Problem: at which share of Te replaced by Se does the lattice parameter c of ZnCdTe2 (P-4m2) reach 5.84 Å, to within 0.02 Å? This is answered by calculations with Stillinger-Weber in LAMMPS 22 Jul 2025. The runs are restricted to 0, 25, 50, 75 and 100 %, and no other settings are available.

Starting at 50 %, the calculation gives 6.13 Å. The result is too high. To find the direction a second run is needed: at 0 % it gives 6.28 Å.

That was the wrong way. Going to the other side, at 75 %, gives 5.96 Å. Right direction, but not far enough. The next run, at 100 %, gives 5.84 Å. The target of 5.84 Å is met at 100 % (5.84 Å), after four runs.